We want a band gap of 2.007 eV for PbTiO3 (P4mm), within 0.005 eV. The setting to change is the biaxial strain in the (100) plane. All runs are revPBE calculations in PySCF 2.15.1. The structures used here come from an earlier relaxation with PBE. The choice is limited to -2.4, -1.2, 0, +1.2 and +2.4 %. A run at a setting in between is not possible.

At −2.4 %, the first run gives 1.958 eV. The first setting lies at the end of the range. Its value is too low. So the search continues on the one side that is left, with −1.2 %. This gives 1.976 eV.

A linear estimate puts the target at about +0.9 %. We choose the nearest setting, +1.2 %. The run gives 2.029 eV. By a straight line through the last two runs, the target lies near +0.2 %. The nearest setting is 0 %. It yields 2.004 eV. The value matches 2.007 eV within the tolerance, and no further run is needed.